This search covers 10 crystals that contain oxygen and looks for a band gap of 1.58 eV within 0.10 eV, using PBEsol as implemented in Quantum ESPRESSO for one candidate after another.

The following table collects the formation energy of the candidates from earlier calculations.

```
candidate,formation energy (eV/atom)
ScTi2AgO6 (I-42m),-2.66
NbGaO4 (C2/m),-2.40
HfSiSnO6 (P2),-2.48
W3MoO12 (P4mm),-2.15
HfGeO4 (I4_1/a),-2.73
AlCdAuO4 (R3m),-1.22
GaInCd3O6 (R3m),-1.22
CdTiO3 (R-3c),-2.31
InCuGe2O6 (R3),-1.47
MgZn2O3 (I-4m2),-1.86
```

To pick candidates we lean on earlier results for crystals that contain oxygen: those with a higher formation energy mostly have a smaller band gap.

Our first calculation is for MgZn2O3: 1.40 eV.

Too low. The next candidate is W3MoO12, with a lower formation energy of -2.15 eV/atom, and it gives 0.18 eV.

This goes against our rule of thumb: W3MoO12 took us away from the target. So the formation energy is only a rough guide, and the search goes on. To bring the value up we choose a lower formation energy: ScTi2AgO6 has -2.66 eV/atom and gives 1.55 eV.

That is within the tolerance, so this is the crystal we were looking for.